This search determined the pressure at which the volume per atom of In2CdGeO6 (P-6m2) equalled 12.98 Å³ within 0.04 Å³, using PBEsol in Quantum ESPRESSO 7.5. The available settings were limited to 0, 2.5, 5, 7.5 and 10 GPa, and no runs were made at other values.

The first run, at 2.5 GPa, gave 12.75 Å³.

The result up to this point was too low. Because pressure lowers the volume per atom, the setting was changed to 0 GPa. This gave 13.00 Å³.

With this value inside the tolerance, the search was complete after two runs.